The task is to find, among 9 crystals of space group P3m1, one with an effective electron mass of 0.995 mₑ, within 0.020 mₑ. Candidates are calculated one after another with r2SCAN+rVV10 in VASP 6.6.1. The atomic positions and cell shapes had already been relaxed with PBEsol, not with the method used for these calculations. The table below gives the band gap for each candidate, taken from earlier calculations.

| candidate | band gap (eV) |
|---|---|
| AlGa5As6 | 1.03 |
| ScInN2 | 1.58 |
| LaScO3 | 3.99 |
| AlGa5N6 | 2.55 |
| AlInP2 | 1.76 |
| ScGaN2 | 1.35 |
| AlGa5Sb6 | 0.45 |
| AlIn2AsP2 | 1.51 |
| AlGa5P6 | 1.69 |

The choice is guided by earlier results for crystals of space group P3m1, in which a larger band gap mostly goes with a larger effective electron mass.

1. The first candidate is AlGa5N6, and its effective electron mass comes out as 0.206 mₑ.
2. Since the result is below the target, the next candidate should have a larger band gap. We choose LaScO3 (3.99 eV), which gives 0.994 mₑ.

This matches the target of 0.995 mₑ within the tolerance, so this crystal is the one we were looking for, found after two runs.